Our goal here is an in-plane stress of -18.825 GPa for CoRu4 (R-3m), within 2.000 GPa. We vary the biaxial strain in the (0001) plane and calculate each setting with PBE in VASP. The runs are limited to -2.4, -1.2, +1.2 and +2.4 %, and nothing in between.

We begin with +2.4 %, which gives 13.253 GPa. Right now we are too high. Here the physics helps: more stretching needs more tensile stress. That points us to +1.2 %, which gives 7.139 GPa. Good direction, too short a step. We go further, to -1.2 %, and get -8.348 GPa. If we draw a straight line through the last two points, it reaches the target near -2.8 %. We run the closest available setting, -2.4 %, and get -18.045 GPa. So -2.4 % is our answer, with -18.045 GPa. It takes four runs to get there.

Below, the runs appear in the order we made them, each one as described above.

```
strain (%),in-plane stress (GPa)
2.4,13.253
1.2,7.139
-1.2,-8.348
-2.4,-18.045
```